### Search over biaxial strain in the (0001) plane for a target mean nearest-neighbour distance in Ti4CN3 (R-3m)

At which biaxial strain in the (0001) plane does the mean nearest-neighbour distance of Ti4CN3 (R-3m) come to 2.0912 Å, within 0.0030 Å? The question was answered with PBEsol calculations carried out in VASP 6.6.1. Runs are available at -3, -1.5, 0, +1.5 and +3 % and at no other settings, which means the setting in question can only be one of these.

The search begins at +3 %, where the result is 2.1379 Å. It is known that stretching a crystal usually moves its atoms apart. With the current value too high, this pointed the search toward 0 %, and the run there gave 2.1079 Å. A linear estimate from the last two results places the target near -1.7 %. The closest setting available is -1.5 %, where the value is 2.0932 Å. That is close enough to 2.0912 Å to fall within the tolerance, and no further runs were needed.

The following table gathers these runs, ordered as they were performed.

```
strain (%)  mean nearest-neighbour distance (Å)
3                                        2.1379
0                                        2.1079
-1.5                                     2.0932
```